For 11 crystals that contain cadmium, the task is to find one whose minimum direct gap equals 1.169 eV within 0.060 eV, by calculating the minimum direct gap of single candidates in FLEUR with PBE. The crystal structures used here had previously been relaxed with LDA.

For guidance, the mean atomic mass of every candidate, known in advance, is tabulated below.

```
candidate	structure	mean atomic mass (u)
ZnCdSe2	R3m	83.93
Cd2SeS	R3m	83.96
ZnCdHgTe3	Imm2	126.86
CdZnS2	P-4m2	60.48
MgCd3O4	P3m1	53.19
Cd3Te2Se	P3m1	111.90
Mg4CdO5	Immm	28.96
BaCdAsF	P4/nmm	85.92
K4CdP2	R-3m	47.25
BaCdPF	P4/nmm	74.93
Cd3HgTe2Se2	Pmm2	118.87
```

For crystals that contain cadmium, earlier results indicate that the minimum direct gap is mostly smaller where the mean atomic mass is higher. The candidates are chosen on this basis.

1. Starting with BaCdAsF, a value of 0.979 eV was obtained.
2. As the last result is too low, BaCdPF, with a lower mean atomic mass (74.93 u), was calculated next and gave 1.146 eV.

This crystal reproduces 1.169 eV within the tolerance and is therefore the one that was looked for.